We want the strain along [010] under uniaxial stress that brings the mean nearest-neighbour distance of Pd2SiGe (P2_1) to 2.485 Å. A deviation of up to 0.001 Å is accepted. The runs use PBE, in the unnamed plane-wave code. Runs are only possible at -3, -2, -1 and 0 %.

At 0 %, the starting point, the value is 2.501 Å.

The current value is too high. It is known that stretching a crystal usually moves its atoms apart. This points towards -1 %, which gives 2.493 Å.

Fit a straight line to the last two points. It meets the target at about -2.0 %. So the next run is at -2 %, the nearest setting, and gives 2.484 Å.

That lies within the tolerance. The search is complete after three runs.